Volume per atom of ZrN (rock salt) and the biaxial strain in the (111) plane required for a given value

This entry determines, by calculations with AM05 in VASP 6.6.1, the biaxial strain in the (111) plane that brings the volume per atom of ZrN (rock salt) to 11.565 Å³ within 0.020 Å³. Only the settings -2.4, -1.6, -0.8 and 0 % may be used for the runs.

At 0 %, the starting point, the result is 11.774 Å³. The search has so far produced a value that is too high. Because stretching a crystal usually gives it more volume, it proceeds to -0.8 %, where the result is 11.676 Å³. A linear estimate from the last two results places the target near -1.71 %. The closest setting that can be used is -1.6 %, which yields 11.572 Å³. That result lies within the tolerance, and the search is complete.